## Target mean nearest-neighbour distance for InCl (single layer): search over share of Cl replaced by Br

This search targets a mean nearest-neighbour distance of 2.916 Å, within 0.008 Å, for InCl (single layer), varying the share of Cl replaced by Br. All runs use PBEsol in VASP. Calculations are available only at the following settings: 0, 25, 50, 75 and 100 %.

The search starts at 0 %, with a result of 2.803 Å. The first run used the extreme setting at one end of the available range, and its value was already too low. Only settings on one side of it could therefore raise the value, and the next run used 25 %, which gave 2.841 Å. Linear estimation from the last two runs places the target near 74 %. The closest available setting, 75 %, gives 2.919 Å. This lies within the tolerance of the target value, and the search ends here.

The table below lists all runs described above, in the order in which they were made.

| share replaced (%) | mean nearest-neighbour distance (Å) |
|---|---|
| 0 | 2.803 |
| 25 | 2.841 |
| 75 | 2.919 |